Our task is to find the pressure for which the basal-plane phonon-limited resistivity at 300 K of In (I4/mmm) comes to 7.1 μΩ cm, allowing a deviation of 0.1 μΩ cm. The calculations are done with PBEsol in the unnamed plane-wave code. Runs were not possible at arbitrary settings. We could use 0, 0.5, 1 and 2 GPa and no others.

Our first calculation is at 0 GPa. The result is 7.6 μΩ cm. We started at the edge of the range of settings. That result was too high, which left only the settings on one side as candidates. Of these, 1 GPa came next, with a result of 6.6 μΩ cm. A linear estimate from the last two runs puts the target at roughly 0.50 GPa. The nearest setting available is 0.5 GPa, and the run there yields 7.1 μΩ cm. This result meets the target within the tolerance, so we stopped the search at this point.